### Candidates among crystals that contain manganese for a wanted formation energy

I looked for a formation energy of -0.5224 eV/atom, within 0.0600 eV/atom, among 13 crystals that contain manganese. Each candidate was calculated in turn, using PBE in GPAW. Here are the candidates with their known mean atomic masses:

<table>
<tr><th>candidate</th><th>structure</th><th>mean atomic mass (u)</th></tr>
<tr><td>MnFeNi2Ge2</td><td>P-6m2</td><td>62</td></tr>
<tr><td>Mn5PbTe5Se</td><td>P3m1</td><td>100</td></tr>
<tr><td>Mn3NiPdPt</td><td>Pmm2</td><td>88</td></tr>
<tr><td>Hf2MnZnO6</td><td>R3</td><td>57</td></tr>
<tr><td>NbMn</td><td>Cmmm</td><td>74</td></tr>
<tr><td>MnFePdPt5</td><td>Amm2</td><td>149</td></tr>
<tr><td>MnCd3</td><td>P4/mmm</td><td>98</td></tr>
<tr><td>Mg2MnB6</td><td>C2/m</td><td>19</td></tr>
<tr><td>Mn3Co3S8</td><td>R-3m</td><td>43</td></tr>
<tr><td>Mn2BeSeS2</td><td>P3m1</td><td>44</td></tr>
<tr><td>MnNi4Cu3</td><td>I4/mmm</td><td>60</td></tr>
<tr><td>Na4MnNiCl8</td><td>P2/m</td><td>35</td></tr>
<tr><td>TaNbMnMo3</td><td>R3m</td><td>103</td></tr>
</table>

Among crystals that contain manganese, a higher mean atomic mass mostly goes with a higher formation energy. That guides the choice here.

MnFePdPt5 came first, with a result of -0.2532 eV/atom.

Too high. Next was Mn5PbTe5Se, with a lower mean atomic mass of 100 u. The result was -0.0909 eV/atom.

That didn't follow the rule. The result for Mn5PbTe5Se moved away from the target, so more than mean atomic mass matters here. I kept going. To bring the value down, I chose NbMn, whose mean atomic mass is lower at 74 u. Its result was 0.0828 eV/atom.

The result for NbMn moved away from the target, against the rule of thumb. So mean atomic mass isn't all that counts. I carried on with the search. To bring the value down, we pick a crystal with a lower mean atomic mass, Mn3Co3S8 at 43 u. It gives -0.5335 eV/atom.

That matches -0.5224 eV/atom within the tolerance. This is the one. It took four runs.